Crystals of space group Pm-3n screened for a given transverse speed of sound

The task was to find which of 11 crystals of space group Pm-3n had a transverse speed of sound of 2.51 km/s, within 0.04 km/s. The transverse speed of sound was calculated with SevenNet-0 in SevenNet 0.13.0 for one candidate at a time. We started from the volume per atom of the candidates, which earlier calculations had already provided, as given below.

| candidate | volume per atom (Å³) |
|---|---|
| Nb3Sb | 18.74 |
| Nb3Bi | 19.66 |
| Nb3Co | 16.36 |
| Ta3Sb | 18.63 |
| MgZr3 | 22.69 |
| Nb3Ni | 16.64 |
| Nb3Hg | 18.72 |
| Zr3Tl | 23.03 |
| Ta3Au | 18.07 |
| ReMo3 | 15.83 |
| V3Ni | 12.81 |

For crystals of space group Pm-3n, earlier results had shown that the volume per atom and the transverse speed of sound mostly moved in opposite directions, with a larger volume per atom giving a lower transverse speed of sound. We relied on this when choosing.

The search began with Ta3Au. Its transverse speed of sound was calculated as 1.55 km/s.

The value fell short of the target, so the search turned to a crystal with a smaller volume per atom, V3Ni at 12.81 Å³. The result was 2.47 km/s.

This crystal met the requirement, and no further candidates were checked.